**Mean nearest-neighbour distance of Cd2AsCl (P3m1) as a function of biaxial strain in the (0001) plane**

Calculations with PBE in ABINIT 10.8.3 were used to find the biaxial strain in the (0001) plane that brings the mean nearest-neighbour distance of Cd2AsCl (P3m1) to 2.6363 Å within 0.0020 Å. Within this data set, the setting takes the values -1, 0, +1 and +2 % only.

At +1 %, the first calculation yields 2.6574 Å.

The value obtained so far is too high, and stretching a crystal usually moves its atoms apart. The search therefore moved to 0 %, where the result is 2.6472 Å.

The last two results, connected by a straight line, meet the target at about -1.1 %. At -1 %, the closest available setting, the result is 2.6369 Å.

The deviation from the target of 2.6363 Å is within the tolerance, and the search ends after three runs.